We want to find the number of layers at which CdH2O2 (P-3m1) has a band gap of 1.70 eV, allowing a tolerance of 0.02 eV. The calculations use LDA in GPAW. Before these calculations, all structures were relaxed with r2SCAN+rVV10. We were able to run the calculations at 1, 2, 3 and 4 layers, and at no other settings.

Starting at 2 layers, we obtain 1.89 eV.

Because the value lies above the target and the direction is not yet known, we add a run at 4 layers. It yields 1.70 eV.

This is within the tolerance, and the search ends with two runs in total.